# Identifying a crystal with a given formation energy among crystals of space group I-4

Using r2SCAN in the unnamed plane-wave code, we calculate the formation energy of 12 crystals of space group I-4 one by one until a value of -0.6066 eV/atom, within 0.0900 eV/atom, is found. The table below lists the mean nearest-neighbour distance of the candidates, as obtained in earlier calculations.

```
candidate	mean nearest-neighbour distance (Å)
MgAlGaSe4	2.429
Ba2SiGeN4	2.030
ZnCuAgSnS4	2.360
AlGaCuSe4	2.399
Na2GaInS4	2.429
CsP4F13	1.727
AlInAg2Te4	2.700
InAu2BS4	2.155
Li2InBS4	2.137
CsSb4F13	2.043
Ga2CdS4	2.322
CsAs4F13	1.864
```

For crystals of space group I-4, earlier results indicate that the formation energy is mostly higher when the mean nearest-neighbour distance is larger. The search makes use of this.

Starting with Ga2CdS4, we obtain a formation energy of -0.8685 eV/atom.

Since the result is too low, the next candidate should have a larger mean nearest-neighbour distance. We choose AlGaCuSe4, with 2.399 Å, and obtain -0.6336 eV/atom.

With this result, the crystal sought has been found, after two runs in total.